**Finding the biaxial strain in the (10-10) plane that gives Li2TaNbO6 (R-3) a wanted band gap**

We want the band gap of Li2TaNbO6 (R-3) to come to 2.798 eV, within 0.008 eV, by changing the biaxial strain in the (10-10) plane. Calculations with PBE in CP2K show when it does. Keep in mind that runs can be done at -2, -1, 0, +1 and +2 % and nowhere in between.

The first run, at 0 %, gives 2.783 eV. The value is too low. With only one run we cannot yet tell which direction raises it, so a second run follows at +1 %: 2.720 eV. That step went the wrong way, so we try -2 %, on the other side. It gives 2.869 eV. A linear estimate from the last two runs points to about -0.6 %, so we run at -1 %, the closest setting, and get 2.824 eV. The target 2.798 eV falls between the results of the neighbouring settings -1 % and 0 %. Both are outside the tolerance, so no setting succeeds. The nearest is 0 % with 2.783 eV, and a line through both results crosses the target at roughly -0.4 %.